# Screening films that contain tellurium for a crystal with a given ionisation energy

We screen 10 films that contain tellurium for an ionisation energy of 6.0 eV, allowing 0.1 eV, with sequential LDA calculations in SIESTA. All calculations use structures that we first relax with PBE. Earlier calculations give the following values of band gap for the candidates.

| candidate | crystal structure | film | band gap (eV) |
|---|---|---|---|
| MgCd2Te3(11-20) | P3m1 | 4.7 Å | 2.3 |
| Rb2TeCl6(111) | Fm-3m | 12.2 Å | 2.6 |
| SnPbTeSe(11-20) | R3m | 8.9 Å | 0.8 |
| MgCd3HgTe5(100) | Imm2 | 9.4 Å | 1.3 |
| Zn3Cd3TeSe3S2(10-10) | P31m | 12.6 Å | 1.5 |
| SnTe(110) | rock salt | 13.6 Å | 0.5 |
| Mg4Te3Se(010) | Cm | 6.8 Å | 2.6 |
| MgCdTe2(11-20) | P3m1 | 4.6 Å | 2.7 |
| Zn2Hg3Te3Se2(11-20) | R3m | 4.5 Å | 1.9 |
| Bi2Sb2Te5Se(010) | Cm | 6.4 Å | 0.4 |

In earlier results for films that contain tellurium, crystals with a larger band gap mostly show a higher ionisation energy. The search relies on this trend.

For Bi2Sb2Te5Se(010), the first candidate, the calculation gives 4.9 eV. A larger band gap should raise the result, so we calculate MgCd2Te3(11-20), with 2.3 eV, and find 5.8 eV. From a straight line through the two most recent results, the target corresponds to a band gap of about 2.7 eV. The closest remaining crystal is MgCdTe2(11-20) (2.7 eV), with a result of 5.9 eV. With this result inside the tolerance, the search identifies this crystal and concludes after three runs.